Which of 10 films with (100) faces has an ionisation energy of 5.167 eV, within a tolerance of 0.090 eV? To answer this, the ionisation energy of individual candidates is calculated in turn with PBEsol in VASP. For each candidate, the mean nearest-neighbour distance has been determined in previous calculations, as summarised in the table below.

```
candidate       crystal structure    film  mean nearest-neighbour distance (Å)
Cd2TeSe(100)               Pmn2_1   8.9 Å                               2.6407
CoSbS(100)                 Pmn2_1   3.6 Å                               2.2384
AlGa2P2N(100)                Imm2   7.2 Å                               2.1093
NaNO2(100)                   Imm2   8.9 Å                               1.5510
B3P2N(100)                   Imm2   9.0 Å                               1.6627
Ga2O3(100)                   C2/m  17.9 Å                               1.8667
Sr2LiReO6(100)               I4/m  11.0 Å                               1.9604
GaInAs2(100)               Pmn2_1  16.5 Å                               2.4876
Al3SbAs2(100)                Imm2   6.2 Å                               2.4851
ZrTiO4(100)                Pmn2_1   3.9 Å                               1.8371
```

As earlier results for films with (100) faces show, those with a larger mean nearest-neighbour distance mostly have a lower ionisation energy, and this relationship informs the order in which candidates are examined.

1. For CoSbS(100), the first crystal considered, the ionisation energy comes out as 4.824 eV.
2. Since the result falls short of the target, the next candidate is chosen with a smaller mean nearest-neighbour distance. This is AlGa2P2N(100), with a mean nearest-neighbour distance of 2.1093 Å, and its calculation yields 5.079 eV.

With this result, the crystal sought has been found, the target of 5.167 eV having been met after two runs.